# A search over the biaxial strain in the (001) plane for a target mean nearest-neighbour distance in ScAlGa6O12 (P1)

For ScAlGa6O12 (P1), the task is to find the biaxial strain in the (001) plane at which the mean nearest-neighbour distance comes to 1.865 Å, give or take 0.001 Å. The runs were done with PET-MAD-S 1.6 in UPET. Keep in mind that we can only run the calculations at -0.75, 0, +0.75 and +1.5 %, so the answer has to be one of those settings.

I started at 0 %, which gives 1.858 Å. The current result is too low, and stretching a crystal usually moves its atoms apart. Putting those two together, the next setting to try was +0.75 %. It gave 1.861 Å. A straight line through the last two runs reaches the target at about +1.75 %. The nearest setting available is +1.5 %, which gives 1.865 Å. This is close enough to the target of 1.865 Å, and the search ends after three runs.